This record follows a search for the share of As replaced by P that brings the lattice parameter a of AlGa3SbAs3 (Pmm2) to 4.0712 Å, within 0.0030 Å. All runs used GFN1-xTB in tblite. Calculations are available only at the following settings: 0, 33.3, 66.7 and 100 %.

We start at 100 %, which gives 4.0507 Å. The first run was made at an extreme setting, and the result was below the target. Only one side of the range is left to try. With 33.3 % the value is 4.0914 Å.

A linear estimate from the last two runs puts the target near 66 %. We use the closest available setting, 66.7 %, and get 4.0727 Å. Since this is within the tolerance, the search is complete.